## Looking through crystals of space group Pmma for a crystal with a given shear modulus

Using UPET with PET-OMAD-S, we go through 12 crystals of space group Pmma, one at a time, to find a shear modulus of 54 GPa within 5 GPa. The table below lists the formation energy for every candidate, taken from earlier calculations.

```
candidate  formation energy (eV/atom)
TaPt                          -0.6608
Pt2SiGe                       -0.5221
PtW                           -0.2590
TaMoN2                        -0.8643
Ti2TaVMo2                      0.1115
Nb3W                          -0.0088
CaZrIr4                       -0.5497
ZrTaN2                        -1.5989
ZrHfNb2W2                     -0.0348
ZrHfV2Re2                     -0.3280
IrW                           -0.3065
PtMo                          -0.3557
```

We let earlier results for crystals of space group Pmma guide the choice. In those, the ones with a higher formation energy mostly have a lower shear modulus.

1. The search begins with TaMoN2, which gives 167 GPa.
2. That is too high, so the next candidate should have a higher formation energy: Ti2TaVMo2, with 0.1115 eV/atom. It gives 52 GPa.

With this result within the tolerance, we have found our crystal after two runs in total.